For SnO (litharge), the biaxial strain in the plane normal to [001] giving a volume per atom of 16.01 Å³, to within 0.03 Å³, was sought through a series of calculations with PBEsol in the unnamed plane-wave code. At no setting other than -2.87, -1.52, -1.13, -0.82, -0.37 and 0 % was a run possible.

The first run, at 0 %, gave 16.20 Å³. It was known that stretching a crystal usually gives it more volume. As the value was too high, -0.82 % was chosen next, and it gave 16.01 Å³. This lay within the tolerance, and no further settings were tried.